# Minimum direct gap of ZrHfSe4 (P-3m1) as a function of biaxial strain in the (0001) plane

ZrHfSe4 (P-3m1): the biaxial strain in the (0001) plane that gives a minimum direct gap of 0.952 eV within 0.010 eV is sought. Each run uses revPBE in SIESTA. Geometry came from a prior PBE+D3(BJ) relaxation. The grid of settings is fixed at 0, +0.75, +1.5 and +2.25 %, so every run has to use one of these.

Run 1: +0.75 %, result 0.920 eV. Result too low, direction unknown. At +2.25 %: 0.813 eV.

The last two runs put the target at about +0.30 % on a straight line. The closest setting, 0 %, gives 0.977 eV. Between 0 % and +0.75 % there is no further setting, and neither hits 0.952 eV within tolerance. Best result: 0 %, at 0.977 eV. Interpolating linearly between the two gives about +0.33 % for the target.